Goal: a mean nearest-neighbour distance of 2.809 Å for ZrGeTe (P4/nmm), within 0.003 Å, set by thickness of a film with (100) faces. All runs are PBEsol calculations in VASP 6.6.1. Calculations can be set up at 3.9, 7.8, 11.6 and 15.5 Å and at no other settings.

At 7.8 Å, the result is 2.785 Å.

The value is below target. To find the direction, the next run is at 11.6 Å: 2.801 Å.

The step moved toward the target but fell short, so 15.5 Å is next: 2.808 Å.

The result lies within the tolerance, and no further runs are needed.